Here we search for the thickness of a film with (110) faces that gives ZnS (zinc blende) a mean nearest-neighbour distance of 2.2907 Å, within 0.0030 Å. Each run is a calculation with PET-OMAD-S in UPET. One practical point before we go on: calculations can be done only at 3.9, 7.7, 11.6 and 15.4 Å.

We start at 3.9 Å and get 2.2383 Å. Here is what we know so far: the first run used the end of the range, and its value is too low. The remaining settings all lie on one side of it. Trying 11.6 Å next, we get 2.2800 Å. The last step went the right way but not far enough, so we go further, to 15.4 Å. This gives 2.2894 Å. This result is within the tolerance, and we are done after three runs.